Which of 13 crystals that contain aluminium has a heat capacity at 300 K of 23.98 J/(K·mol of atoms), within 0.20 J/(K·mol of atoms)? The heat capacity at 300 K is calculated with PET-OMAD-S in UPET 0.3.1, one candidate at a time.

For every candidate the mean atomic mass is known in advance:

```
candidate,mean atomic mass (u)
AlAgTe2 (I-42d),98
TaAl3 (P4/mmm),65
Al2GaAsP2 (I-4m2),43
Al2CuRh (Heusler),55
Al3Co (P4/mmm),35
InAlN2 (R-3m),42
AlP (zinc blende),29
ZrAlCu2 (Heusler),61
Al6P5N (P31m),28
Al4Ru3Os (Im-3m),75
AlBP2 (R3m),25
AlRh (CsCl type),65
AlB3P4 (P-43m),23
```

Among crystals that contain aluminium, a higher mean atomic mass has mostly gone with a higher heat capacity at 300 K in earlier results. The choice follows this trend.

The first candidate is Al2CuRh, with a heat capacity at 300 K of 23.56 J/(K·mol of atoms). Since the value is too low, ZrAlCu2 is tried next for its higher mean atomic mass of 61 u. It gives 23.94 J/(K·mol of atoms). A match. Search finished after two runs.